**Which of the crystals of space group C2/m comes closest to the wanted longitudinal speed of sound**

Which of 9 crystals of space group C2/m has a longitudinal speed of sound of 6.875 km/s, within 0.100 km/s? The longitudinal speed of sound is calculated with MACE-MPA-0 in MACE 0.3.16, one candidate at a time.

The mean nearest-neighbour distance of each candidate is known from earlier calculations and is listed below.

```
candidate      mean nearest-neighbour distance (Å)
Fe4NiPd2Pt                                  2.6360
Mg6ZnCdO8                                   2.1324
La2Sc8AlInN12                               2.1921
Ge3SnTe4                                    3.0239
Zr5VN6                                      2.2377
Ti2Co3PtIr2                                 2.6454
Co3Pd2                                      2.5427
HfTi2RuO8                                   1.9886
InCo2                                       2.5264
```

Previous results for crystals of space group C2/m relate the two properties. Those with a larger mean nearest-neighbour distance mostly have a lower longitudinal speed of sound, and this directs the choice.

The first candidate is La2Sc8AlInN12. Its longitudinal speed of sound comes out as 7.569 km/s. The value lies above the target. Next comes Zr5VN6, which has a larger mean nearest-neighbour distance, namely 2.2377 Å, and gives 7.564 km/s. The result exceeds the target. The next candidate should have a larger mean nearest-neighbour distance, and InCo2, at 2.5264 Å, is chosen. It yields 4.302 km/s. The search yields no result. By the rule of the search and the values obtained so far, the required mean nearest-neighbour distance is between 2.2377 Å and 2.5264 Å. The candidates not yet tried all fall outside this range. The closest value, 7.564 km/s, belongs to Zr5VN6.